The task is to find a crystal with a surface energy of 0.7 J/m², within 0.1 J/m², among 11 films with (11-20) faces. The surface energy of each candidate is computed separately with r2SCAN in the unnamed code. Values of mean nearest-neighbour distance for the candidates, known from earlier calculations, are given in the table.

| candidate | crystal structure | film | mean nearest-neighbour distance (Å) |
|---|---|---|---|
| AlGaO3(11-20) | R-3 | 7.4 Å | 1.84 |
| CaCu2S2(11-20) | P-3m1 | 7.7 Å | 2.37 |
| MoB2(11-20) | P6/mmm | 7.5 Å | 1.94 |
| La2O3(11-20) | P-3m1 | 7.8 Å | 2.31 |
| Hg5Te2S3(11-20) | R3m | 8.8 Å | 2.54 |
| Re3N(11-20) | P-6m2 | 5.6 Å | 2.13 |
| Ti2CoNi2Si4(11-20) | P3m1 | 7.7 Å | 2.30 |
| MgZnSe2(11-20) | P3m1 | 8.3 Å | 2.44 |
| Al2CS(11-20) | R3m | 13.8 Å | 2.01 |
| Ga2AsP(11-20) | R3m | 11.8 Å | 2.37 |
| ScNbC2(11-20) | R-3m | 6.4 Å | 2.08 |

Earlier results for films with (11-20) faces show that those with a larger mean nearest-neighbour distance mostly have a lower surface energy. This guides the choice of the next candidate. The first candidate is La2O3(11-20). Its surface energy comes out as 1.1 J/m². The result exceeds the target. We therefore choose CaCu2S2(11-20), whose mean nearest-neighbour distance is larger (2.37 Å), and obtain 0.7 J/m². The result meets the target of 0.7 J/m², so this is the crystal that was looked for.